This section finds the volume per atom at which the pressure of SiC (zinc blende) comes to 7.0 GPa, within 0.7 GPa, using calculations with HSE06 in VASP. Calculations are available only at 9.667, 9.907, 9.976, 10.278, 10.284, 10.346, 10.499, 10.593 and 10.901 Å³.

At 9.907 Å³, the first calculation gives 8.8 GPa.

The value found up to this point is too high. A smaller volume means a higher pressure, so the search moves to 10.284 Å³, where the result is -0.4 GPa.

The last two runs, joined by a straight line, point to about 9.981 Å³. The nearest setting on offer is 9.976 Å³. It gives 7.1 GPa.

This meets the target of 7.0 GPa within the tolerance, which ends the search.